**Determination of the biaxial strain in the (100) plane that sets the minimum direct gap of ZnSnP2 (I-42d)**

For ZnSnP2 (I-42d), the biaxial strain in the (100) plane is varied until the minimum direct gap equals 0.652 eV within 0.020 eV. Each run uses PBEsol in GPAW 26.7.0. Runs are possible only at the following settings: 0, +0.8, +1.6 and +2.4 %.

Starting point: 0 %, with a result of 0.805 eV.
The first run used the outermost setting and gave a value that is too high. Only settings on one side remain, so the next run uses +1.6 %. It gives 0.617 eV.
The results at 0 % and +1.6 % bracket the target. The next run, at +0.8 %, gives 0.710 eV.
Neither +0.8 % nor +1.6 % reaches the tolerance, although the target of 0.652 eV lies between their results and the two settings are neighbours. The search therefore ends without a match. Closest: +1.6 %, with 0.617 eV. By linear interpolation, the target would be reached at about +1.30 %.